For AuSn (NiAs type), we want a lattice parameter a of 4.308 Å (within 0.007 Å) and ask which share of Sn replaced by Pd gives it. Calculations with r2SCAN in VASP 6.6.1 were used to find out. The calculations could be done at 0, 6.25, 12.5 and 25 % only.

We started at 12.5 % and got 4.268 Å. Since this is too low and we do not yet know which way the value changes, we also ran 6.25 %, which gives 4.307 Å. That is within the tolerance, so the search stops here.